Value of biaxial strain in the (10-10) plane giving a required minimum direct gap for GaInO3 (R3c)

Sought: the biaxial strain in the (10-10) plane at which GaInO3 (R3c) has a minimum direct gap of 1.56 eV, within 0.01 eV. Calculated with PBE+D4 in CP2K. Before these calculations, each structure was relaxed with PBEsol. The available settings are limited to -1, 0, +1 and +2 %.

First run at +1 %: 1.68 eV. This is too high, and one run does not show which way to go. A second run at 0 % gives 1.78 eV. Taking the last two runs as a straight line, the target falls at about +2.2 %. The closest setting available, +2 %, yields 1.56 eV. This meets the target within the tolerance. The search ends after three runs.